Among 9 crystals that contain lead, one with a minimum direct gap of 2.081 eV, within 0.090 eV, is wanted. Calculations with PBE in GPAW treat one candidate at a time. The calculations start from structures relaxed with another method, PBEsol. The following table gives the known mean atomic mass of each candidate.

```
candidate	mean atomic mass (u)
MgPbSe2 (R-3m)	97.4
Si5Ge6Pb (C2)	65.3
SrHfTiPbO6 (I-4)	61.7
Sc2ZrPbO6 (R32)	48.4
Sn2PbTe2Se (P3m1)	129.8
SrPbO2 (Pma2)	81.7
CaZrHfPbO6 (I-4)	61.3
TaPb2PO6 (Amm2)	72.2
ZrTi2Pb3O9 (Cmmm)	63.5
```

Among crystals that contain lead, a higher mean atomic mass has in earlier results mostly gone together with a smaller minimum direct gap. The search draws on this tendency. For Si5Ge6Pb, the first candidate, the calculation yields 0.544 eV. Too low a result points to a crystal with a lower mean atomic mass. The choice is Sc2ZrPbO6, with 48.4 u. It yields 2.375 eV. Too high a result points to a crystal with a higher mean atomic mass. The choice is CaZrHfPbO6, with 61.3 u. It yields 3.380 eV. For CaZrHfPbO6, the value moved the wrong way. So the mean atomic mass does not decide the matter alone. The search proceeds. The next candidate, ZrTi2Pb3O9, has a higher mean atomic mass of 63.5 u, since the last result was too high. It gives 2.112 eV. With this result the target is met within the tolerance. This crystal is the answer, and the search took four runs.